Picking one of the films that contain tin by its surface energy

Task: which of 11 films that contain tin has a surface energy of 1.481 J/m², within 0.040 J/m²? We calculate the surface energy with PET-OMat-S in UPET 0.3.1, one candidate at a time.

Earlier calculations provide one more number per candidate, the mean nearest-neighbour distance. See the table.

```
candidate        crystal structure    film  mean nearest-neighbour distance (Å)
TiCo2Sn(110)               Heusler   4.2 Å                               2.3706
CoCuSn4(101)                P4/mmm   7.2 Å                               2.6845
AuSn4(001)                    Ccce   6.5 Å                               2.7426
MnNi2Sn(110)               Heusler   4.2 Å                               2.5138
CoPdSn2(10-10)               P-3m1  13.6 Å                               2.6020
Ni3Ag2Sn2(001)                C2/m  15.2 Å                               2.5505
CuAg2Sn(100)                Pmn2_1   9.5 Å                               2.8055
Ti3Sn(0001)               P6_3/mmc   9.5 Å                               2.8128
CdSn2Te3(10-10)              P-3m1  15.5 Å                               2.9920
Sn4P3(10-11)                  R-3m  10.4 Å                               2.6613
PtSnSe(001)                  P2_13  12.7 Å                               2.5654
```

Among films that contain tin, the surface energy is mostly lower where the mean nearest-neighbour distance is larger. This is known from earlier results. We choose candidates with it in mind.

1. First we calculate CdSn2Te3(10-10). Its surface energy is 0.202 J/m².
2. The value is below the target. So the next crystal should have a smaller mean nearest-neighbour distance. MnNi2Sn(110) has 2.5138 Å, and it gives 1.248 J/m².
3. We draw a straight line through the last two results. It points to a mean nearest-neighbour distance of about 2.4073 Å. The closest remaining crystal is TiCo2Sn(110) (2.3706 Å). Its result is 1.463 J/m².

The search ends here, after three runs. This is the crystal we looked for.